Using PET-OMAD-S in UPET, we look for a crystal with a longitudinal speed of sound of 4.1 km/s, within 0.1 km/s, among 8 crystals of space group Pm. The candidates are calculated one by one. We start from the volume per atom of each candidate, which earlier calculations provide. The values are collected below.

```
candidate    volume per atom (Å³)
Nb2PtIrMo4                 15.686
Al2In2Sb3As                29.990
Ti4Ge3C                    16.502
ZrTi2NbSi8                 14.688
Si3Ge3Sn2                  24.381
HfV3Si4                    13.856
TaNbTe5                    34.509
Sc4Ga3PN8                  12.333
```

We pick candidates with one trend in mind. In earlier results for crystals of space group Pm, a larger volume per atom mostly came with a lower longitudinal speed of sound. The first candidate is Ti4Ge3C, and its longitudinal speed of sound comes out as 5.5 km/s. The value is too high, so we choose Si3Ge3Sn2, which has a larger volume per atom of 24.381 Å³. The calculation gives 4.8 km/s. From a linear estimate based on the last two runs, the target should lie at a volume per atom near 32.260 Å³. The closest candidate left is TaNbTe5, with 34.509 Å³. Its result is 3.6 km/s. Drawing a straight line through the last two points, we expect the target at a volume per atom of about 30.289 Å³. We pick Al2In2Sb3As, whose volume per atom of 29.990 Å³ is nearest, and get 3.9 km/s. The search ends here without a hit. The rule that guided it, combined with what we computed, points to a volume per atom somewhere from 24.381 Å³ to 29.990 Å³. There is no untried candidate in that interval, so we stop. For the record, the closest result was the one for Al2In2Sb3As, at 3.9 km/s.